Target: a lattice parameter c of 16.979 Å ± 0.020 Å for ScInN2 (R3m). Setting varied: pressure. Method: vdW-DF-cx in SIESTA. Runs are available only at 0, 2.5, 5 and 10 GPa.

The first run, at 2.5 GPa, gives 16.870 Å. The result so far is too low. Since pressure usually shortens the lattice parameters, the next run uses 0 GPa, which gives 16.987 Å. This is within the tolerance, and the search ends.